We want the biaxial strain in the (0001) plane that brings the volume per atom of VMo3SeS7 (P3m1) to 17.691 Å³, with a tolerance of 0.020 Å³. To find it, we run calculations with rev-vdW-DF2 in VASP 6.6.1 at several settings. The available settings are limited to -1.5, -1, -0.5 and 0 %.

The first run, at 0 %, gives 17.969 Å³.

With the result too high, we use a piece of physics: stretching a crystal usually gives it more volume. That puts the next setting at −0.5 %, and the calculation gives 17.829 Å³.

A linear estimate from the last two runs puts the target at roughly −0.99 %. The nearest setting we can use is −1 %, which gives 17.689 Å³.

This is within the tolerance, so the search ends here.

The table below lists every run described above, in the order in which it was made.

| strain (%) | volume per atom (Å³) |
|---|---|
| 0 | 17.969 |
| −0.5 | 17.829 |
| −1 | 17.689 |